### Identifying a crystal with a specified formation energy among crystals of space group P-6m2

Among 11 crystals of space group P-6m2, we searched for one with a formation energy of −0.280 eV/atom to within 0.040 eV/atom. Each candidate was calculated in turn with MS2 as implemented in VASP.

The candidates and their known mean atomic mass are listed below.

```
candidate	mean atomic mass (u)
NbVN2	43
Al3WN4	40
TaNbN2	75
Ir3Ru3W2	156
LaScO3	46
Tl3I2Br	158
Pt3Ru3W2	157
In3I2Br	113
WMo3N4	66
TiNbN2	42
NbCrN2	43
```

Among crystals of space group P-6m2, a higher mean atomic mass mostly goes with a higher formation energy, according to earlier results. We use this to guide the search.

The first candidate was WMo3N4, with a formation energy of −0.412 eV/atom. The last result fell short of the target. We therefore moved to a higher mean atomic mass and calculated In3I2Br (113 u), obtaining −0.458 eV/atom. For In3I2Br, the result went in the wrong direction. The mean atomic mass alone therefore does not settle the outcome. To raise the result, the next candidate needed a higher mean atomic mass. Ir3Ru3W2, with 156 u, gave −0.300 eV/atom. It is therefore the crystal that was looked for. The search required three runs.